### Screening crystals of space group I-4 by elastic constant C13

Goal: among 10 crystals of space group I-4, find one whose elastic constant C13 is 59.58 GPa within 1.00 GPa. Method: r2SCAN calculations in GPAW, one candidate after another. Each candidate's volume per atom is known from earlier calculations. The values are:

<table>
<tr><th>candidate</th><th>volume per atom (Å³)</th></tr>
<tr><td>In4SeC2S</td><td>21.304</td></tr>
<tr><td>LiGaHg2Te4</td><td>32.451</td></tr>
<tr><td>AlCdCuHgSe4</td><td>25.174</td></tr>
<tr><td>Be2SiGeAs4</td><td>19.424</td></tr>
<tr><td>GaAgHg2Te4</td><td>32.980</td></tr>
<tr><td>GaAuHg2Te4</td><td>32.712</td></tr>
<tr><td>ZnBeGeSnP4</td><td>19.964</td></tr>
<tr><td>ZnAg2SiS4</td><td>20.808</td></tr>
<tr><td>Al4SeC2S</td><td>15.876</td></tr>
<tr><td>ZnCu2SiS4</td><td>18.000</td></tr>
</table>

For crystals of space group I-4, earlier results give a useful rule: when the volume per atom is larger, the elastic constant C13 is mostly lower. The choice below follows this rule.

We start with GaAgHg2Te4, which gives 36.97 GPa.

This is too low, so the next candidate should have a smaller volume per atom. We take AlCdCuHgSe4, whose volume per atom is 25.174 Å³. It gives 51.64 GPa.

Linear estimate: a volume per atom of about 20.949 Å³. Nearest candidate left: ZnAg2SiS4, with 20.808 Å³. Result: 59.36 GPa.

No further crystals need to be checked, because this result is within the tolerance. This crystal is the one that was looked for.